## Searching crystals of space group P4/mmm for a wanted shear modulus

Among 12 crystals of space group P4/mmm, I'm looking for one whose shear modulus comes to 23.1 GPa, within 4.0 GPa. Method: PBEsol in Quantum ESPRESSO, one candidate per run.

From earlier calculations, the volume per atom of each candidate is already known:

```json
[
  {"candidate": "YInN2", "volume per atom (Å³)": 13.5},
  {"candidate": "NiRu", "volume per atom (Å³)": 11.9},
  {"candidate": "ZrAl", "volume per atom (Å³)": 18.7},
  {"candidate": "TaNbNi2", "volume per atom (Å³)": 13.8},
  {"candidate": "Ba2SeS", "volume per atom (Å³)": 33.6},
  {"candidate": "LiInSe", "volume per atom (Å³)": 24.4},
  {"candidate": "Mg4SiPb", "volume per atom (Å³)": 23.7},
  {"candidate": "LaSnPb2", "volume per atom (Å³)": 28.2},
  {"candidate": "CaCdF4", "volume per atom (Å³)": 13.2},
  {"candidate": "NbMo3", "volume per atom (Å³)": 15.8},
  {"candidate": "SrCa2AsN", "volume per atom (Å³)": 22.4},
  {"candidate": "SrCa", "volume per atom (Å³)": 46.0}
]
```

For crystals of space group P4/mmm, previous results show the shear modulus is mostly lower where the volume per atom is larger. We use this to pick the next candidate. Starting with TaNbNi2, the calculated shear modulus is 53.6 GPa. The result is above the target, so the next candidate should have a larger volume per atom. SrCa2AsN has 22.4 Å³ and comes out at 50.1 GPa. Too high. Going to a larger volume per atom, I picked LaSnPb2 (28.2 Å³), which gives 26.4 GPa. That is the one. Finished after three runs.